Using UPET with PET-OMat-S, we search for the biaxial strain in the (0001) plane at which the strain normal to the plane of In3Ni2 (P-3m1) equals 0.896 % within 0.100 %. The set of available settings is limited to -2, -1, +1 and +2 %.

We start at −2 %, which gives 1.367 %.

The value so far is too high. Since a crystal that is stretched in a plane usually gets thinner across it, the next setting should be −1 %, which gives 0.627 %.

No available setting meets the target. The results for the neighbouring settings −2 % and −1 % bracket 0.896 %, yet both lie outside the tolerance. The best we can do is −1 %, which gives 0.627 %, and linear interpolation puts the target at roughly −1.4 %.